Which biaxial strain in the (110) plane brings the density of MnPd (CsCl type) to 9.528 g/cm³, within 0.020 g/cm³? Calculations with LDA, done in SIESTA, settle this. Runs are possible only at -1.5, 0, +1.5 and +3 %.

Start at 0 %. The run gives 9.833 g/cm³. The value so far is too high. Since stretching a crystal usually lowers its density, the next setting is +1.5 %. It gives 9.684 g/cm³. A straight line through the last two runs reaches the target at about +3.1 %. The nearest available setting is +3 %. It gives 9.533 g/cm³. The target 9.528 g/cm³ is met within the tolerance. The search ends here.